# Finding the share of Cd replaced by Hg that gives CdS (rock salt) a chosen density of states near the Fermi level

I want to find the share of Cd replaced by Hg at which CdS (rock salt) has a density of states near the Fermi level of 0.26 states/eV per atom, within 0.02 states/eV per atom. For this I use r2SCAN in VASP 6.6.1. For this question I work with the settings 25, 50, 75 and 100 % only, because those are the ones at which a run can be done.

I begin at 100 %, which gives 0.39 states/eV per atom. My first run used a setting at one end of the range, and the value came out too high. That leaves settings on one side only, so I try 75 % next, which gives 0.30 states/eV per atom.

The value moved towards the target without reaching it, so I go further, to 50 %. It gives 0.21 states/eV per atom. The search stops here without success. The results for 50 % and 75 % enclose 0.26 states/eV per atom, but both fall outside the tolerance. Of the two, 75 % comes closest with 0.30 states/eV per atom. A linear estimate between them gives about 64 %.

The next table gathers the runs described so far, listed in the order I ran them.

```
share replaced (%)	DOS within 0.4 eV of the Fermi level (states/eV per atom)
100	0.39
75	0.30
50	0.21
```